Ba2CaTi3O9 (P4/mmm): solving for the biaxial strain in the (001) plane at a given volume per atom

Question: at which biaxial strain in the (001) plane does the volume per atom of Ba2CaTi3O9 (P4/mmm) reach 12.74 Å³, within 0.01 Å³? We answer it with calculations using PBE in VASP. The available settings are 0, +0.5, +1 and +1.5 %. There are no runs at any other setting.

At 0 %, the result is 12.66 Å³. The value so far is too low. Since stretching a crystal usually gives it more volume, the next setting to try is +0.5 %, on the side that this points to. It gives 12.74 Å³. That is within the tolerance, so the search stops here.